**Searching among crystals of four elements for a given band gap**

Which of 10 crystals of four elements reaches a band gap of 2.333 eV, within 0.100 eV, is settled by calculation. With B3PW91 in VASP 6.6.1, the candidates are treated one at a time. The structures used here are not relaxed with the present method but had been relaxed earlier with HSE06. The table below gives the mean atomic mass of each candidate, which is known beforehand.

\begin{tabular}{lr}
\hline
candidate & mean atomic mass (u) \\
\hline
Y3Si5N9O (Pbcm) & 31 \\
CdCu2GeSe4 (I-4) & 79 \\
AlGaAg2O4 (R-3m) & 47 \\
MgVSbO6 (Cm) & 33 \\
BaTiAl2O6 (R32) & 34 \\
TaNbGa2O8 (P2) & 45 \\
BaHfAl2O6 (R32) & 47 \\
Ba2LaRuO6 (P-1) & 61 \\
ZnCu2GeSe4 (I-4) & 73 \\
CdCu2SiTe4 (I-42m) & 97 \\
\hline
\end{tabular}

Within crystals of four elements, earlier results show a higher mean atomic mass mostly paired with a smaller band gap, and this is what guides the choice here. The search starts with TaNbGa2O8. Its band gap is 5.176 eV. The result lies above the target. We therefore turn to a crystal with a higher mean atomic mass, namely CdCu2SiTe4 (97 u), and obtain 1.656 eV. Since the value is too low, the next candidate is CdCu2GeSe4, with a lower mean atomic mass of 79 u. Its result is 1.257 eV. Against expectation, CdCu2GeSe4 ends up further from the target. The mean atomic mass is a guide, not a law, and the search continues. To bring the value up, we move to a lower mean atomic mass and take Ba2LaRuO6, at 61 u. The calculation gives 2.372 eV. With this, the crystal that matches the target of 2.333 eV has been found.